There are 12 crystals of space group P6_3mc that contain selenium to choose from, and the target is a volume per atom of 30.19 Å³, within 0.60 Å³. Each candidate gets its own PBE calculation in the unnamed code.

The mean atomic mass of every candidate is already known and is listed below.

| candidate | mean atomic mass (u) |
|---|---|
| CaPtSe2 | 98.28 |
| Cd3Se2S | 87.87 |
| Cd2HgSe3 | 110.39 |
| Cd3TeSe2 | 103.80 |
| MgCd2Se3 | 81.01 |
| ScInTeSe | 91.59 |
| BeSeO4 | 25.33 |
| Be3Se2S | 36.17 |
| Zn2CdSe3 | 80.01 |
| Se | 78.97 |
| Cd3SeS2 | 80.05 |
| B2Se | 33.53 |

Earlier results for crystals of space group P6_3mc that contain selenium show that those with a higher mean atomic mass mostly have a larger volume per atom as well, which helps guide the choice. The search starts with MgCd2Se3, which gives 28.81 Å³. To bring the value up, a crystal with a higher mean atomic mass is chosen: Cd3Se2S, at 87.87 u. It gives 28.48 Å³. The result for Cd3Se2S moved away from the target, against the rule of thumb, so mean atomic mass is not all that counts. The search goes on. To bring the value up, a crystal with a higher mean atomic mass is chosen: CaPtSe2, at 98.28 u. It gives 22.43 Å³. Here CaPtSe2 goes the wrong way, which shows that mean atomic mass is not the whole story. The search continues. Since the value is below the target, Cd2HgSe3 follows, its mean atomic mass of 110.39 u being higher. It returns 30.08 Å³. That matches the target of 30.19 Å³, so this crystal is the one sought.